## Progress on finding the biaxial strain in the (0001) plane that gives HfSnSe2S2 (P3m1) the wanted density

At what biaxial strain in the (0001) plane does the density of HfSnSe2S2 (P3m1) come to 5.877 g/cm³, within 0.010 g/cm³? To answer this, we ran calculations with rev-vdW-DF2 in VASP at a sequence of settings. The set of settings we were able to run comprises -1, 0, +1 and +2 % and nothing else.

We began at -1 % and obtained 6.036 g/cm³. The value obtained so far was too high, and since stretching a crystal usually lowers its density, the search moved to +1 %, which gave 5.872 g/cm³. That is close enough to the target of 5.877 g/cm³, and no further runs were needed. Interpolating between the runs, we estimate that exactly 5.877 g/cm³ would be reached at about +0.94 %.